Dependence of the density of Mn2SeSO8 (Amm2) on biaxial strain in the (001) plane

The biaxial strain in the (001) plane at which the density of Mn2SeSO8 (Amm2) reaches 3.578 g/cm³, within 0.007 g/cm³, is determined from PBE calculations performed with VASP. Calculations were restricted to -1, 0, +1 and +2 %.

An initial run at 0 % yields 3.666 g/cm³. +2 % was tried next, because the value so far was too high and stretching a crystal usually lowers its density. It gave 3.577 g/cm³.

This result is within the tolerance, so the search was concluded. An interpolated setting of about +1.98 % is obtained for a value of exactly 3.578 g/cm³.